The question was which of 11 crystals of four elements has an effective electron mass of 0.80 mₑ, to within 0.02 mₑ. I calculated the effective electron mass for one candidate at a time with RPBE in SIESTA. The structures had already been relaxed with PBEsol before any of these calculations.

From earlier calculations, the band gap of each candidate is as follows:

```
candidate	band gap (eV)
Ba2TiSnO6 (Fm-3m)	2.9
BaCaHf2O6 (Imm2)	4.2
TiSnPb2O6 (P4mm)	1.7
AlGa2In2P5 (R3m)	1.1
ScGaInN3 (P3m1)	1.7
HfSnPb2O6 (P4mm)	2.4
ZrTi2SnO8 (Pmm2)	2.4
Y2Sc2InN5 (R3m)	0.6
ZrSnPb2O6 (P4mm)	2.4
Si4GeSnO12 (C2)	3.9
Y3Sc2InN6 (Cm)	0.7
```

I chose candidates with one trend in mind: in earlier results for crystals of four elements, those with a larger band gap tend to have a larger effective electron mass. AlGa2In2P5 was calculated first and gave an effective electron mass of 0.13 mₑ. That is too low, so the next candidate had a larger band gap: Si4GeSnO12, at 3.9 eV. It gave 0.82 mₑ. This crystal fits the target, so no further candidates needed checking.